Calculations with GLLB-SC in GPAW are run on 11 crystals of space group I4/mmm that contain oxygen in turn. The aim is a minimum direct gap of 3.588 eV. The tolerance is 0.100 eV. Before these calculations, the structures had been relaxed with r2SCAN. The mean atomic mass of every candidate is already known and is listed below.

<table>
<tr><th>candidate</th><th>mean atomic mass (u)</th></tr>
<tr><td>Ba2GeO4</td><td>58.8</td></tr>
<tr><td>SiO2</td><td>20.0</td></tr>
<tr><td>CaO2</td><td>24.0</td></tr>
<tr><td>Sr2HfO4</td><td>59.7</td></tr>
<tr><td>CsAgO</td><td>85.6</td></tr>
<tr><td>Ba2SnO4</td><td>65.3</td></tr>
<tr><td>Na2HgO2</td><td>55.7</td></tr>
<tr><td>Cs2HgO2</td><td>99.7</td></tr>
<tr><td>RbAgO</td><td>69.8</td></tr>
<tr><td>SrO2</td><td>39.9</td></tr>
<tr><td>Ta2O5</td><td>63.1</td></tr>
</table>

In earlier results for crystals of space group I4/mmm that contain oxygen, the mean atomic mass and the minimum direct gap mostly move in opposite directions. Candidates with a higher mean atomic mass are therefore expected to have a smaller minimum direct gap. This guides the choice.

The search starts with Ba2SnO4. The result is 5.571 eV.

The result lies above the target. The search moves to a higher mean atomic mass. The next candidate is CsAgO, with 85.6 u. It yields 3.612 eV.

This is the crystal the search was looking for. It was found after two runs.